At which number of layers does the band gap of WTe2 (P6_3/mmc) reach 0.928 eV, within 0.010 eV? Calculations with LDA in PySCF 2.15.1 answer this. Relaxation of the structures was done earlier with rev-vdW-DF2. No setting other than 1, 2, 3 and 4 layers can be run.

The run at 2 layers comes first and gives 1.030 eV. The value is too high. With only one point, the direction is unclear, so we try 4 layers, which gives 0.879 eV. The results at 2 layers and 4 layers enclose the target. At 3 layers, between them, we get 0.929 eV. That matches 0.928 eV within tolerance, so the search stops here, after three runs.